This memo describes a search among 9 crystals of four elements for a crystal whose minimum direct gap is 2.670 eV, within 0.100 eV. Each candidate is calculated in turn with LDA in CP2K 2026.2. Before these calculations, the structures were relaxed with PBEsol. For each candidate, the mean atomic mass is already known and is given in the following table.

| candidate | structure | mean atomic mass (u) |
|---|---|---|
| YScAl2N4 | P2/m | 30.5 |
| Mg2SiSnN4 | I-4 | 31.4 |
| InGaZnO4 | R3m | 44.8 |
| MgAl4CdO8 | F-43m | 26.6 |
| ScGa4BN6 | P3m1 | 34.9 |
| Al2SiGeO7 | Cm | 24.2 |
| Y2Sc2InN5 | R3m | 45.3 |
| Ge3SnTe2Se2 | Cm | 93.7 |
| Sc2SiGeO7 | Cm | 27.5 |

Since earlier results for crystals of four elements mostly pair a higher mean atomic mass with a smaller minimum direct gap, the mean atomic mass of each candidate serves as a guide to its minimum direct gap.

The search begins with Y2Sc2InN5. Its minimum direct gap is 1.099 eV. That is too low. A candidate with a lower mean atomic mass is needed, so Al2SiGeO7 (24.2 u) comes next and gives 3.584 eV. From the last two results, a straight line reaches the target at a mean atomic mass of roughly 32.0 u. The remaining candidate closest to this is Mg2SiSnN4, at 31.4 u, and it gives 2.674 eV. That value is close enough to 2.670 eV, so this crystal is the one sought, found after three runs.